The lattice parameter a of MgSnBr6 (single layer) as a function of share of Br replaced by I, with a search for a target value

I look for the share of Br replaced by I at which the lattice parameter a of MgSnBr6 (single layer) comes to 7.37 Å, within 0.02 Å, using PBE in GPAW. I can give results for 0, 16.7, 66.7, 83.3 and 100 % only, since these are the settings at which runs are possible.

Starting at 16.7 %, I get 6.90 Å.

This is below the target, and one run does not show which way to move. A second run at 66.7 % gives 7.18 Å.

The last step helped but not enough, so I go on to 83.3 %, which gives 7.32 Å.

That moved in the right direction but fell short, so the next run is at 100 %, further on, with 7.38 Å.

This is within the tolerance, so I stopped after four runs.

Interpolating between the runs, I estimate that exactly 7.37 Å lies at about 97.2 %.